Task: find the pressure at which GaInN2 (P4/mmm) has a lattice parameter c of 4.461 Å ± 0.006 Å, using TPSS in VASP. Only 0, 5, 10 and 20 GPa are available as settings for the runs.

The first run, at 0 GPa, gives 4.503 Å.

The value so far is too high. Since pressure usually shortens the lattice parameters, the next setting is 5 GPa, which gives 4.465 Å. The result is close enough to 4.461 Å, and the search ends here.